### Finding the strain along the line at right angles to a shortest lattice vector under uniaxial stress at which WMoTe4 (single layer) reaches a wanted electron affinity

At which strain along the line at right angles to a shortest lattice vector under uniaxial stress does the electron affinity of WMoTe4 (single layer) reach 3.559 eV, within 0.006 eV? We answer this with PBE calculations in VASP. Before the calculations, the structures were relaxed using PBEsol. Runs can be performed at -1.5, -0.75, 0, +0.75 and +1.5 %, but not at any intermediate setting.

Our first run is at +1.5 % and gives 3.666 eV. The first run used an end setting of the range and gave a value that is too high, so only settings on one side remain. We therefore continue with +0.75 %, which gives 3.628 eV. By a linear estimate the target lies near -0.61 %. The nearest setting we can use is -0.75 %, which gives 3.563 eV. This is within the tolerance, so the search ends here after three runs.